## Selecting among crystals that contain gallium a crystal with a chosen elastic constant C11

The task is to find, among 10 crystals that contain gallium, a crystal whose elastic constant C11 is 129 GPa, allowing a deviation of 10 GPa. We calculate the candidates one after another with PET-OMAD-S in UPET.

Before we begin, it is helpful to see the formation energy of each candidate. The values in the table come from earlier calculations.

```
candidate           formation energy (eV/atom)
Ga3In2AuBi6 (P3m1)                       0.121
ScGa3 (Cu3Au type)                      −0.551
ScAl2GaN4 (R-3m)                        −1.211
LiGa2Pt (Heusler)                       −0.632
GaBi3Br3 (Pm-3m)                        −0.244
Al2GaInBAs5 (R3m)                       −0.118
Sc3GaInN5 (R3m)                         −1.228
Al6GaBP8 (P-42m)                        −0.459
Ga2InAs3 (I-4m2)                        −0.258
Ga6SbAs2P3 (P3m1)                       −0.287
```

It helps to know a trend seen in earlier results for crystals that contain gallium: a higher formation energy usually comes with a lower elastic constant C11. We rely on this trend when picking candidates.

We begin with ScAl2GaN4. Its elastic constant C11 comes out as 486 GPa.

This is too high, so we next choose a crystal with a higher formation energy: GaBi3Br3, whose formation energy is −0.244 eV/atom. It gives 77 GPa.

A linear estimate from the last two results suggests a formation energy of roughly −0.367 eV/atom. Among those left, Ga6SbAs2P3 is the nearest, at −0.287 eV/atom. Its result is 115 GPa.

The result falls short of the target. Following the rule of thumb, we move to a lower formation energy and calculate Al6GaBP8, whose formation energy is −0.459 eV/atom. The result is 135 GPa.

Its value matches the target of 129 GPa within the tolerance, so this crystal is the one we sought.